Candidates from crystals that contain carbon with a required maximum zone-centre phonon frequency without LO shift

Among 11 crystals that contain carbon, one with a maximum zone-centre phonon frequency without LO shift of 631.38 cm⁻¹ (tolerance 40.00 cm⁻¹) is sought. Candidates are calculated one after the other with MACE-MPA-0 in MACE 0.3.16. The mean atomic mass of each candidate is already known and is listed in the following table.

| candidate | structure | mean atomic mass (u) |
|---|---|---|
| HfNb5CN5 | P3m1 | 60 |
| Ta4GeSnC4 | P3m1 | 96 |
| Zr2PC | P4/mmm | 56 |
| GeSn8C | Imm2 | 103 |
| YMn2Ge2C | P4/mmm | 59 |
| Na4SiCO6 | C2 | 19 |
| Nb8Al2C3N3 | P-3m1 | 55 |
| Ti3Nb2C2N3 | Imm2 | 40 |
| AlInCO | P6_3mc | 42 |
| CaZrB4C4 | P4/m | 22 |
| Hf2GeC | Imm2 | 110 |

Since earlier results for crystals that contain carbon show that a higher mean atomic mass mostly goes with a lower maximum zone-centre phonon frequency without LO shift, the mean atomic mass serves as a guide in this search. A first calculation, for Ta4GeSnC4, yields 553.29 cm⁻¹. To bring the value up, we go to a lower mean atomic mass. The candidate HfNb5CN5, at 60 u, gives 522.62 cm⁻¹. Against expectation, the result for HfNb5CN5 is further off. The mean atomic mass is only a rough guide, and the search proceeds. Since the value is too low, the next candidate is Nb8Al2C3N3, with a lower mean atomic mass of 55 u. Its result is 527.50 cm⁻¹. The result lies below the target. We therefore move to a lower mean atomic mass and calculate Ti3Nb2C2N3 (40 u), which yields 624.11 cm⁻¹. The search is complete after four runs, with this crystal as the result.